The target is a basal-plane lattice thermal conductivity at 300 K of 8.8 W/(m K), within 0.7 W/(m K), among 9 crystals that contain antimony. Each candidate is calculated in turn with PET-OMAD-S, using UPET. Below, the Debye temperature of each candidate is given as found in earlier calculations.

\begin{tabular}{lrr}
\hline
candidate & structure & elastic Debye temperature (K) \\
\hline
Al5Sb4As & R3m & 291.42 \\
AlGa2SbP2 & I-4m2 & 338.33 \\
AlIn4Sb5 & R3m & 205.25 \\
Ga3In2Sb5 & R3m & 211.61 \\
AlGa4Sb5 & I-4m2 & 243.02 \\
Al2InSbP2 & I-4m2 & 321.91 \\
AlGa2Sb3 & I-4m2 & 249.46 \\
Ga5Sb4As & R3m & 244.16 \\
In5Sb4As & R3m & 197.31 \\
\hline
\end{tabular}

Within crystals that contain antimony, earlier results link a higher Debye temperature to a higher basal-plane lattice thermal conductivity at 300 K in most cases, which guides the choice of candidates. The first candidate is Al2InSbP2, with a basal-plane lattice thermal conductivity at 300 K of 26.5 W/(m K). Since the result exceeds the target, Ga3In2Sb5 follows, its Debye temperature being lower at 211.61 K. The result is 8.9 W/(m K). Here the crystal that was looked for is found, and no further candidates are needed.